At what strain along [100] under uniaxial stress does the uniaxial stress of TiAl2 (Cmmm) come to 2.7 GPa within 0.3 GPa? I determined this with MEAM calculations in LAMMPS 22 Jul 2025. The available runs cover -2.4, -1.2, +1.2 and +2.4 % and nothing in between.

My first calculation is at +1.2 %. It gives 1.4 GPa. At this point the value was too low, and it is known that more stretching needs more tensile stress. Following that, I tried +2.4 %, which gave 2.8 GPa. That is close enough, so no further runs were needed. An interpolation between the runs puts exactly 2.7 GPa at about +2.31 %.